### Searching crystals of space group P31m that contain tellurium for a target band gap

To find which of 9 crystals of space group P31m that contain tellurium reaches a band gap of 2.20 eV within 0.10 eV, the candidates are calculated in turn with HSE06 in VASP 6.6.1. The calculations start from structures that were relaxed earlier with r2SCAN. The search is guided by the mean atomic mass, which is known for each candidate and listed here.

```
candidate      mean atomic mass (u)
MgCd6Hg5Te6S6                   111
CdHg5Te6                        157
Be5CdTe6                         77
Mg5CdTe6                         83
Mg5Cd6HgTe6S6                    81
Mg3Zn2CdTe6                      90
Zn5CdTe6                        100
Cd5HgTe6                        127
Mg3ZnCd2Te6                      94
```

The choice of candidates is guided by earlier results for crystals of space group P31m that contain tellurium: there, a higher mean atomic mass mostly comes with a smaller band gap. For the first candidate, CdHg5Te6, the calculation gives 0.19 eV. Since the value is too low, a candidate with a lower mean atomic mass is chosen next. This is Zn5CdTe6, whose mean atomic mass is 100 u, and its result is 2.08 eV. The last two results, joined by a straight line, meet the target at a mean atomic mass of about 96 u. Of the remaining crystals, Mg3ZnCd2Te6 (94 u) is closest. It gives 2.16 eV. With 2.16 eV, Mg3ZnCd2Te6 meets the target, and no further candidates need to be calculated.